At which biaxial strain in the (11-20) plane does the volume per atom of Li3P (P6_3/mmc) come to 14.58 Å³, within 0.02 Å³? We answer this with PBEsol runs in VASP. The only settings we can calculate are 0, +0.5, +1 and +1.5 %.

First run at +1.5 %: 14.71 Å³.
So far the value is too high, and stretching a crystal usually gives it more volume. This points to +0.5 % as the next setting. It gives 14.46 Å³.
A straight line through the last two runs reaches the target at about +0.98 %. The nearest available setting is +1 %, and it gives 14.59 Å³.
The value is close enough to 14.58 Å³, so the search closes after three runs.

The following table collects the runs above in chronological order.

```
strain (%)  volume per atom (Å³)
1.5                        14.71
0.5                        14.46
1                          14.59
```